The minimum direct gap of crystals that contain lithium: picking a crystal that meets a target

The task: among 13 crystals that contain lithium, find one with a minimum direct gap of 1.00 eV, give or take 0.10 eV. Each candidate is calculated separately with PBE, using SIESTA. For each candidate, the formation energy is known from earlier calculations and is shown in the table.

\begin{tabular}{lrr}
\hline
candidate & structure & formation energy (eV/atom) \\
\hline
NaLiAs2F12 & R-3m & -2.357 \\
Li3SnC2 & Imm2 & 0.478 \\
CaLiAs & P-62m & -1.120 \\
LiRuN & P6\_3mc & -0.242 \\
Li7InO4 & C2/m & -1.447 \\
CsLiS & P6\_3/mmc & -1.278 \\
Li2HfWO6 & R3 & -2.645 \\
SrLi4S2Br2 & P4/mmm & -1.638 \\
Li3Sb & P6\_3/mmc & -0.631 \\
Na6LiAuS4 & C2/m & -1.042 \\
Li3Bi & P6\_3/mmc & -0.469 \\
Li3PO4 & I4/mmm & -1.888 \\
LiNbO3 & R-3 & -2.619 \\
\hline
\end{tabular}

For crystals that contain lithium, earlier results show the formation energy and the minimum direct gap mostly moving in opposite directions, so a higher formation energy suggests a smaller minimum direct gap. That guides our choice.

1. We start with Li3Sb, which gives 1.77 eV.
2. Since the result exceeds the target, the next candidate has a higher formation energy. This is LiRuN (-0.242 eV/atom), which gives 0.96 eV.

This crystal meets the target, and we have found it after two runs.